Goal: find, among 11 crystals that contain tantalum, a crystal with a volume per atom of 17.243 Å³, within 0.200 Å³. We run SevenNet-0 in SevenNet on one candidate at a time. For guidance, this is the known mean atomic mass of each candidate:

```
candidate  structure  mean atomic mass (u)
Ba2TaSnO6      Fm-3m                 67.03
TaNbMo4        F-43m                109.61
Li2TaSbO6         R3                 41.26
YTaPb2O6      P4/mmm                 78.03
YScTa2O8          Cm                 51.98
TaAlO4          C2/m                 45.32
Ta2Ni         I4/mcm                140.20
Ta2NbCrN4       P3m1                 70.35
Ta5MoC6         C2/m                 89.40
TaAlO4        I4_1md                 45.32
HfTaSnO6        Imm2                 63.79
```

Here's a helpful pattern: among crystals that contain tantalum, the mean atomic mass and the volume per atom tend to rise together. A higher mean atomic mass mostly means a larger volume per atom. Our first calculation is for YScTa2O8, and it gives 13.413 Å³. This is too low. A crystal with a higher mean atomic mass is next. This is TaNbMo4, with a mean atomic mass of 109.61 u. It gives 17.358 Å³. This one meets the target of 17.243 Å³ within the tolerance, which makes it the crystal we were after.